Volume per atom of W3MoSi8 (C2/m) as a function of pressure

For W3MoSi8 (C2/m), the pressure is varied until the volume per atom reaches 13.671 Å³, within 0.020 Å³. Each value comes from optB88-vdW in VASP 6.6.1. The calculations can be run at 0, 2, 4 and 8 GPa and at no other settings.

A first run at 8 GPa yields 13.319 Å³.

The value so far is too low. Since pressure lowers the volume per atom, the next setting is 4 GPa, which gives 13.550 Å³.

A straight line through the two latest runs hits the target near 1.9 GPa, so the next run is at 2 GPa. It gives 13.674 Å³.

This meets the target of 13.671 Å³ within tolerance, and the search ends after three runs in total.